Biaxial strain in the (001) plane as a control parameter for the volume per atom of Pt2Mo (Immm)

For Pt2Mo (Immm), the biaxial strain in the (001) plane required to bring the volume per atom to 15.623 Å³, within 0.040 Å³, was established by a series of PBE calculations with VASP. Runs can be performed only at the settings -1.2, 0, +1.2 and +2.4 %, and no intermediate values are accessible.

A first run at +2.4 % gave 15.894 Å³.
The value obtained so far was too high. Since stretching a crystal usually gives it more volume, the search moved to 0 %, which gave 15.381 Å³.
Linear estimation from the last two runs gives approximately +1.1 %. The calculation was therefore performed at +1.2 %, the nearest setting available, and gave 15.633 Å³.
This is within the tolerance, and the search was therefore ended.